Which of the crystals that contain aluminium meets a volume per atom target

Of 11 crystals that contain aluminium, which reaches a volume per atom of 9.2 Å³ (tolerance 0.6 Å³)? Each candidate is calculated in turn with PBEsol in VASP 6.6.1.

Listed below, the mean atomic mass of every candidate, known beforehand.

\begin{tabular}{lr}
\hline
candidate & mean atomic mass (u) \\
\hline
Sc4Al3GaIn2N10 (Cm) & 35.01 \\
Al2CoCu (P3m1) & 44.11 \\
Al4CuPt2Ir (Cmmm) & 94.23 \\
Al2GaBiO6 (Pm) & 42.87 \\
Al3InSb2AsP (Cm) & 68.15 \\
AlPt (R-3m) & 111.03 \\
AlNiRhRu (F-43m) & 72.41 \\
AlIn3As3N (P3m1) & 76.28 \\
AlNi2O4 (spinel) & 29.77 \\
Al8CoNiIr2 (C222) & 59.83 \\
Al2In5Sb7 (R3m) & 105.74 \\
\hline
\end{tabular}

Earlier results for crystals that contain aluminium show that a higher mean atomic mass mostly goes with a larger volume per atom. This guides the choice of the next candidate. Run 1: Al2GaBiO6. Result 11.3 Å³. The result is too high. The next candidate is Sc4Al3GaIn2N10, with a lower mean atomic mass of 35.01 u. It gives 10.4 Å³. A lower mean atomic mass should lower the result. Candidate AlNi2O4 (29.77 u) gives 9.4 Å³. This crystal is the one sought. Search complete.